# Crystals of space group P3m1: selection by Fermi velocity

A search was made among 8 crystals of space group P3m1 for a Fermi velocity of 9.6 ×10⁵ m/s, within 0.3 ×10⁵ m/s, with each candidate calculated in turn using RPBE in SIESTA.

The candidates are listed below together with their mean atomic mass, which was known in advance.

\begin{tabular}{lr}
\hline
candidate & mean atomic mass (u) \\
\hline
ZrHfAsC & 89.16 \\
CdGeN2 & 53.26 \\
InCuPd & 94.93 \\
TiMoN & 52.61 \\
InCuAg2 & 98.53 \\
TiWC & 81.24 \\
TiCrN & 37.96 \\
InNiCu & 79.02 \\
\hline
\end{tabular}

Earlier work on crystals of space group P3m1 had shown a general tendency for a higher mean atomic mass to accompany a higher Fermi velocity, and the search followed this tendency. TiWC was calculated first, and its Fermi velocity was found to be 2.1 ×10⁵ m/s. To raise the result, a candidate with a higher mean atomic mass was selected, namely InCuAg2 (98.53 u). It gave 10.7 ×10⁵ m/s. A linear estimate based on the last two results gave a mean atomic mass of about 96.32 u. The candidate InCuPd, with 94.93 u, was closest and resulted in 8.6 ×10⁵ m/s. The search, which comprised three runs in total, did not produce the wanted crystal. Its guiding rule and the results obtained up to that point required a mean atomic mass from 94.93 u to 98.53 u, and no remaining candidate met this condition. The nearest result, 8.6 ×10⁵ m/s, belonged to InCuPd.